The question addressed was which of 11 crystals that contain gallium would have a Fermi velocity of 5.54 ×10⁵ m/s with a tolerance of 0.20 ×10⁵ m/s. Calculations with optB88-vdW in SIESTA were performed on one candidate at a time. Before these calculations, the structures were relaxed with PBEsol. The candidates are listed below together with their mean atomic mass, which was known in advance.

```
candidate  structure  mean atomic mass (u)
Ga2CuIr      Heusler                    99
GaInAgPt       F-43m                   122
LaGa2         P6/mmm                    93
BaGaAg2         R-3m                   106
YGa2          P6/mmm                    76
LiGa2Ir      Heusler                    85
GaCdAgPt       F-43m                   121
MnGa2Ir       P4/mmm                    97
Ga2IrRu      Heusler                   108
ScGaAgPt       F-43m                   104
SrGa2         P6/mmm                    76
```

The choice of candidates was guided by earlier results for crystals that contain gallium, in which the Fermi velocity was mostly higher where the mean atomic mass was higher.

GaInAgPt was calculated first, and its Fermi velocity was found to be 9.10 ×10⁵ m/s. To lower the result, a candidate with a lower mean atomic mass was selected, namely LaGa2 (93 u). It gave 4.46 ×10⁵ m/s. By a linear estimate from the two latest results, the target corresponds to a mean atomic mass of about 100 u. The closest remaining candidate, Ga2CuIr at 99 u, yielded 8.00 ×10⁵ m/s. A straight line through the last two results put the target at a mean atomic mass of about 95 u. Of the candidates left, MnGa2Ir came nearest, at 97 u, and it gave 5.65 ×10⁵ m/s. This crystal satisfied the requirement of 5.54 ×10⁵ m/s, and the search closed after four runs.